## Tuning the minimum direct gap of GaIn3O6 (R3) through the biaxial strain in the (10-10) plane

The question was at which biaxial strain in the (10-10) plane the minimum direct gap of GaIn3O6 (R3) reached 1.438 eV, within 0.008 eV. We answered it with PBEsol calculations in VASP. We could run the calculations at -1.6, -0.8, 0, +0.8 and +1.6 % and at no other settings.

At 0 %, the first run gave 1.420 eV. This was too low. With one run only, the direction was unknown. A run at +0.8 % gave 1.333 eV. The result moved away from the target. A run at −1.6 %, on the other side, gave 1.497 eV. We drew a straight line through the last two results. It hit the target near −0.74 %. We ran the closest setting, −0.8 %, and got 1.460 eV. No setting met the tolerance. The target of 1.438 eV lay between the results of two neighbouring settings, −0.8 % and 0 %. Of the two, 0 % came closer, with 1.420 eV. Joining the two results by a straight line gave about −0.36 % for the target.